**Searching crystals that contain zinc for a crystal with the Debye temperature I need**

Here 12 crystals that contain zinc are screened for a Debye temperature of 334.73 K, with a tolerance of 10.00 K, by calculating one candidate after the other with MACE-MPA-0 in MACE 0.3.16.

Earlier calculations already give the mean nearest-neighbour distance for every candidate, as listed here:

| candidate | structure | mean nearest-neighbour distance (Å) |
|---|---|---|
| Zn2CuO3 | P3m1 | 1.9857 |
| SrZnO2 | P4/mmm | 2.4064 |
| MgZn3Cd2S6 | P31m | 2.4021 |
| Zn2Pb3SeS4 | R3m | 2.5491 |
| Sr2ZnTeO6 | Fm-3m | 2.1416 |
| Zn2BeHgTe4 | Pm | 2.6024 |
| Zn2TeSe | P3m1 | 2.5411 |
| Zn4TeSeO2 | P-42m | 2.1877 |
| ZnSe3C | R-3c | 2.0382 |
| MgZn2CoF8 | P-1 | 2.0421 |
| Zn4Si3GeN8 | P1 | 1.8414 |
| LiLa2ZnTl2 | P-6m2 | 3.0423 |

The choice of candidates is guided by earlier results for crystals that contain zinc, in which a larger mean nearest-neighbour distance has mostly gone together with a lower Debye temperature.

1. Starting with MgZn3Cd2S6, the calculation gives 284.70 K.
2. Being too low, this calls for a candidate with a mean nearest-neighbour distance that is smaller. Zn4TeSeO2, at 2.1877 Å, gives 251.22 K.
3. For Zn4TeSeO2 the value went the wrong way despite the rule of thumb, which shows that the mean nearest-neighbour distance alone does not decide the outcome. Even so, the search goes on. As the result lies below the target, the search continues with Zn2CuO3, where the mean nearest-neighbour distance is smaller at 1.9857 Å, and obtains 334.02 K.

That matches the target of 334.73 K, and the search ends after three runs.